Here we search for the biaxial strain in the (0001) plane that brings the minimum direct gap of YSc2In2N5 (R-3m) to 1.246 eV within 0.010 eV, using PBEsol in VASP. The available settings are -0.8, 0, +0.8 and +1.6 %, and no others can be used for a run.

Our first calculation is at 0 %. It gives 1.104 eV. That is too low, and from a single run we cannot tell which way to go. A second run at +0.8 % gives 1.177 eV. From the last two runs, a straight line suggests +1.56 %. We take the nearest available setting, +1.6 %, and obtain 1.246 eV. This is close enough to 1.246 eV, so the search is complete after three runs.

The table below lists every run described above, in the order in which it was made.

<table>
<tr><th>strain (%)</th><th>minimum direct gap (eV)</th></tr>
<tr><td>0</td><td>1.104</td></tr>
<tr><td>0.8</td><td>1.177</td></tr>
<tr><td>1.6</td><td>1.246</td></tr>
</table>